For CuO (P4_2/mmc), which biaxial strain in the (001) plane gives a density of 5.84 g/cm³ within 0.01 g/cm³? Calculations with PBE in VASP decide. Given: calculations can be carried out at -1.5, -0.75, 0, +0.75 and +1.5 % and at no intermediate or further setting.

The first run is at −1.5 % and gives 5.99 g/cm³. Result so far: too high. Known relation: stretching a crystal usually lowers its density. Next setting accordingly: 0 %. Value: 5.87 g/cm³.

The last step went the right way but not far enough, so +1.5 %, further on, is next. It gives 5.76 g/cm³. The linear estimate is about +0.41 %, and the nearest setting available is +0.75 %. It gives 5.82 g/cm³. The available settings do not reach 5.84 g/cm³ within the tolerance. The bracketing neighbours are 0 % and +0.75 %, and the closer of the two is +0.75 %, with 5.82 g/cm³. Joining the two results by a straight line, the target corresponds to about +0.45 %.